# Finding the strain along [11-20] under uniaxial stress that gives Ga2SeS (P3m1) the wanted volume per atom

We want to find the strain along [11-20] under uniaxial stress at which Ga2SeS (P3m1) has a volume per atom of 23.148 Å³, give or take 0.020 Å³. To find it, we run PBE+D3(BJ) in GPAW. We can only run the calculation at a fixed set of settings, namely -1, 0, +1 and +2 %.

Our first setting is 0 %, and it gives 23.097 Å³. The value so far is too low. We know that stretching a crystal usually gives it more volume, so the next setting should lie on the side that corrects this. That points to +1 %, which gives 23.211 Å³. The search stops with no setting found. The two neighbours 0 % and +1 % bracket the target, 23.148 Å³, but both results are outside the tolerance. We report 0 % as the closest, at 23.097 Å³, and note that a straight line between the two results reaches the target at about +0.4 %.